At what pressure does the entropy at 298 K of CaF2 (fluorite) reach 20.26 J/(K·mol of atoms), to within 0.20 J/(K·mol of atoms)? We answer this with PET-OMAD-S calculations in UPET 0.3.1. Calculations are available only at 0, 4, 8 and 16 GPa, so the answer has to be one of these settings.

The search opens with a run at 0 GPa, which gives 23.16 J/(K·mol of atoms). The first run used a setting at the end of the available range, and its result was too high. Only settings on one side therefore remain, and the next to try is 8 GPa, which gives 20.39 J/(K·mol of atoms). This is within the tolerance, so the search ends here.